Search of films with (001) faces that contain gold for a target surface energy

Candidates: 10 films with (001) faces that contain gold. The surface energy of each is calculated in turn with EAM in LAMMPS 22 Jul 2025 until one reaches 1.6 J/m² within 0.1 J/m².

Mean nearest-neighbour distance for each candidate, from earlier calculations:

```
candidate    crystal structure    film  mean nearest-neighbour distance (Å)
Au(001)                 I4/mmm  10.1 Å                                2.715
TiAu4(001)                I4/m   7.9 Å                                2.816
Ta8Au(001)              I4/mmm   3.4 Å                                2.691
Au8Pt(001)              I4/mmm   6.1 Å                                2.757
Au4Pd(001)                C2/m   6.0 Å                                2.727
AuPd2(001)                Cmcm   5.9 Å                                2.725
AgAu4(001)                C2/m   6.1 Å                                2.753
Ag2Au3(001)               Immm   7.2 Å                                2.787
Ag3Au(001)                C2/m   9.8 Å                                2.803
Au2Pd(001)              I4/mmm   6.0 Å                                2.755
```

The choice of candidate follows a trend seen in earlier results for films with (001) faces that contain gold. There, a larger mean nearest-neighbour distance mostly comes with a lower surface energy.

Starting with Au2Pd(001), the calculated surface energy is 1.1 J/m².

Since the value falls short of the target, Ta8Au(001) is chosen next for its smaller mean nearest-neighbour distance of 2.691 Å. Result: 2.3 J/m².

From a straight line through the two latest results, the target corresponds to a mean nearest-neighbour distance of about 2.728 Å. The next candidate is Au4Pd(001), at 2.727 Å, with a result of 1.2 J/m².

A straight line through the last two results places the target at a mean nearest-neighbour distance of about 2.714 Å. Of the remaining candidates, Au(001) is nearest, at 2.715 Å, and gives 1.6 J/m².

This is the crystal sought, and the search ends.